Here we search 14 crystals of space group R-3m for a mean nearest-neighbour distance of 2.8453 Å within 0.0500 Å. We run WC calculations in GPAW 26.7.0, one candidate after the other. We do know one thing in advance: the mean atomic mass of each candidate, listed below.

```
candidate  mean atomic mass (u)
MgSi2                        27
NaN3                         16
MgZnO2                       30
ScInN2                       47
MgTe2                        93
Ta2WB6                       68
MgSe2                        61
MgS2                         29
Zn2SeS                       60
InAlN2                       42
BaHgTe2                     148
YHg                         145
TlBiTe2                     167
ScAlN2                       25
```

Earlier results for crystals of space group R-3m show that those with a higher mean atomic mass mostly have a larger mean nearest-neighbour distance. We use this to guide the choice. We start with MgZnO2. Its mean nearest-neighbour distance is 2.1130 Å. Since we are below the target, we move to a higher mean atomic mass. The candidate is MgTe2 (93 u), and it gives 2.8306 Å. This result agrees with 2.8453 Å within the tolerance, and the search ends with this crystal after two runs.